The task is to find the biaxial strain in its plane at which HfVSe4 (single layer) has a work function of 5.577 eV, to within 0.010 eV. Each run uses PBEsol in VASP. Runs can only be done at 0, +1, +2 and +4 %. Nothing in between is available.

A first run at 0 % gives a value of 5.348 eV. Run 1 was at an end of the available range. The value was too low. The search continues on the one remaining side. Setting +2 % gives 5.468 eV. Joining the last two results by a straight line gives about +3.8 % for the target. At +4 %, the nearest setting, the result is 5.584 eV. This lies within the tolerance, and the search ends.

The following table summarizes every run so far, in chronological order.

| strain (%) | work function (eV) |
|---|---|
| 0 | 5.348 |
| 2 | 5.468 |
| 4 | 5.584 |